The task is to find the biaxial strain in the (0001) plane at which CrMoN2 (P-3m1) has a volume per atom of 8.866 Å³, to within 0.020 Å³. The calculations use PBEsol in VASP. Only the following settings are available for runs: -1, 0, +1 and +2 %.

We begin at +2 % and obtain 9.127 Å³. Because stretching a crystal usually gives it more volume, a result that is too high points toward +1 %. Running at +1 %, we obtain 8.997 Å³. From a straight line through the last two points we estimate 0.0 %. The closest setting available is 0 %, giving 8.867 Å³. The value falls within the tolerance, so no further runs are needed. In all, the search took three runs.